This section searches 14 crystals that contain boron for one whose estimated Vickers hardness is 24 GPa, within 1 GPa. Each candidate is calculated separately with PBE in Quantum ESPRESSO. For each candidate, the formation energy has been determined in earlier calculations:

| candidate | structure | formation energy (eV/atom) |
|---|---|---|
| Al3BAs2P2 | Pmm2 | -0.301 |
| Al2B3As5 | C2 | -0.060 |
| GaB3P4 | P-43m | -0.205 |
| InB3N4 | P-43m | -0.163 |
| B6Sb3AsP2 | P31m | 0.180 |
| B4PN3 | P-43m | -0.530 |
| Al2B3PN4 | Imm2 | -0.742 |
| BP | zinc blende | -0.428 |
| B3PN2 | I-4m2 | -0.494 |
| B4PN3 | Cm | -0.578 |
| AlB2AsP2 | P3m1 | -0.176 |
| BP | wurtzite | -0.417 |
| B2PN | P3m1 | -0.246 |
| B3SbAsP | P3m1 | 0.095 |

Previous results for crystals that contain boron show formation energy and estimated Vickers hardness varying in opposite directions in most cases, those with a higher formation energy having a lower estimated Vickers hardness. This was used to direct the search.

1. The search begins with GaB3P4, which gives 17 GPa.
2. Since the result is too low, BP (wurtzite) is chosen next for its lower formation energy of -0.417 eV/atom. Its calculated value is 25 GPa.

As the result lies within the tolerance, the search ended with this crystal.